**Target volume per atom of Cd3BiAs2N (P-6m2): scan over pressure**

The aim was to find the pressure at which the volume per atom of Cd3BiAs2N (P-6m2) reached 23.519 Å³, within 0.080 Å³. This was answered with LDA calculations in VASP. No runs were possible between or beyond the listed settings, which were 0, 1.5, 3, 4.5 and 6 GPa.

The first run, at 0 GPa, gave 25.241 Å³. The next setting, 3 GPa, was chosen on the side indicated by the fact that pressure lowers the volume per atom, as the value so far was too high. It gave 24.184 Å³. A straight line through the last two runs reached the target at about 4.9 GPa. The nearest setting available, 4.5 GPa, gave 23.740 Å³. The last step had gone the right way but not far enough, so the next run was made further on, at 6 GPa. It gave 23.336 Å³. No setting met the tolerance. The target of 23.519 Å³ lay between the results for the neighbouring settings 4.5 GPa and 6 GPa, but neither was close enough. The closer of the two was 6 GPa, with 23.336 Å³. A straight line between the two results reached the target at about 5.3 GPa.